Which of 14 crystals of four elements reaches a maximum zone-centre phonon frequency without LO shift of 1013.85 cm⁻¹, within 20.00 cm⁻¹? We compute candidates one by one using SevenNet-l3i5 in SevenNet 0.13.0.

For each candidate, the mean nearest-neighbour distance is already known from earlier calculations. The table collects these values.

| candidate | structure | mean nearest-neighbour distance (Å) |
|---|---|---|
| Y2ScInN4 | R-3m | 2.37 |
| Sr2HfPbO6 | Fm-3m | 2.25 |
| MnFe2Ni2Pd | Cm | 2.44 |
| Sr2PtSeO6 | C2/m | 1.99 |
| TiVMn2B2 | Fmm2 | 2.23 |
| Hf4Al2CN | P-3m1 | 2.43 |
| Ba3HfTi2O9 | P4/mmm | 2.19 |
| RbKHg2F6 | P4/mmm | 2.49 |
| Sr2ZrSi2O8 | P4bm | 1.83 |
| KAlRu2O6 | Imm2 | 1.95 |
| Zn6Al3GaO12 | Cm | 1.95 |
| Ga2In3Sb3As2 | R3m | 2.70 |
| TiNb2RuO8 | P2/m | 1.99 |
| Mg6FeNiO8 | Fm-3m | 2.12 |

Earlier results for crystals of four elements show that those with a larger mean nearest-neighbour distance mostly have a lower maximum zone-centre phonon frequency without LO shift. This guides the choice of candidates. The calculation for Sr2HfPbO6, our first pick, gives 791.57 cm⁻¹. Too low. We pick TiNb2RuO8 with a smaller mean nearest-neighbour distance of 1.99 Å and obtain 669.90 cm⁻¹. The value for TiNb2RuO8 drifts away from the target. The mean nearest-neighbour distance guides the search only in part, and we proceed. We need a higher value and turn to Sr2ZrSi2O8, with a smaller mean nearest-neighbour distance of 1.83 Å. It returns 1011.10 cm⁻¹. That matches 1013.85 cm⁻¹, and the search ends with this crystal after three runs.